Among 11 crystals of space group R-3m that contain gallium, I looked for one with a density of states near the Fermi level of 0.200 states/eV per atom (within 0.020 states/eV per atom), calculating candidates one by one with PBE in SIESTA.

Earlier calculations provide the volume per atom for every candidate, as shown in the following table.

| candidate | volume per atom (Å³) |
|---|---|
| Ga5Bi | 23.7 |
| AlGa | 17.4 |
| GaBiN2 | 13.7 |
| GaInP2 | 19.6 |
| GaBi | 27.4 |
| GaInSb2 | 27.1 |
| Na6ZnGa2 | 27.0 |
| GaInAs2 | 22.2 |
| Li3Ga2 | 15.4 |
| GaPb | 27.2 |
| GaCd6Bi | 24.5 |

For crystals of space group R-3m that contain gallium, previous results indicate that the volume per atom and the density of states near the Fermi level tend to rise together: where the volume per atom is larger, the density of states near the Fermi level is mostly higher as well. This informs the order of candidates. The calculation for AlGa, the first candidate, gives 0.411 states/eV per atom. That is too high, so the next candidate should have a smaller volume per atom: GaBiN2, at 13.7 Å³. It gave 0.062 states/eV per atom. Draw a straight line through the last two points. It reaches the target at a volume per atom of roughly 15.2 Å³. Li3Ga2, at 15.4 Å³, is the closest match left. It gives 0.192 states/eV per atom. This crystal is therefore the one that was sought.